Which of the 12 crystals of space group C222 has a formation energy of -0.13 eV/atom, within 0.02 eV/atom? To answer this, candidates were calculated one after another with MACE-MPA-0 in MACE 0.3.16.

Prior calculations have established the mean nearest-neighbour distance of all the candidates, and we summarise them as follows.

| candidate | mean nearest-neighbour distance (Å) |
|---|---|
| Cs3Zr3Cu2AuN6 | 2.323 |
| Ta2MoSi6 | 2.564 |
| Ta2WSi6 | 2.561 |
| In4AuPdSb4 | 2.856 |
| Ta2CrSi6 | 2.522 |
| ZrHf2TiO8 | 2.024 |
| Ti2SiGe3 | 2.612 |
| NbAl6Mo2 | 2.661 |
| Nb2Co2NiPtSi4 | 2.334 |
| BaCaAl2Ga6 | 2.772 |
| V2Zn3Al3 | 2.596 |
| Sr3LaSi8 | 2.615 |

In previous work on crystals of space group C222, crystals with a larger mean nearest-neighbour distance were found for the most part to have a higher formation energy. This observation informed the order in which candidates were examined. The first candidate, NbAl6Mo2, gave a formation energy of -0.23 eV/atom. Since the value was too low, BaCaAl2Ga6 was calculated next, its mean nearest-neighbour distance of 2.772 Å being larger. The result was -0.37 eV/atom. BaCaAl2Ga6 did not follow the expected trend and moved the result away from the target. Since the mean nearest-neighbour distance evidently does not account for everything, further candidates were calculated. To raise the value, a candidate with a larger mean nearest-neighbour distance was selected. In4AuPdSb4, with 2.856 Å, gave -0.12 eV/atom. As the value lies within the tolerance, this is the crystal sought, found after three runs.